# Tuning the effective hole mass of ScAuO2 (P6_3/mmc) by biaxial strain in the (0001) plane

At which biaxial strain in the (0001) plane the effective hole mass of ScAuO2 (P6_3/mmc) reaches 0.832 mₑ, within 0.010 mₑ, is determined below by a series of GLLB-SC calculations in GPAW. The calculations used structures previously relaxed with PBEsol. The available runs are restricted to the settings -1.5, 0, +1.5 and +3 %.

The search starts at 0 %, where the result is 0.747 mₑ. This is below the target, and a single run does not show in which direction to move. A second run is therefore made at +1.5 %. It gives 0.834 mₑ. The value is within the tolerance of the target, so the search stops here, after two runs in total.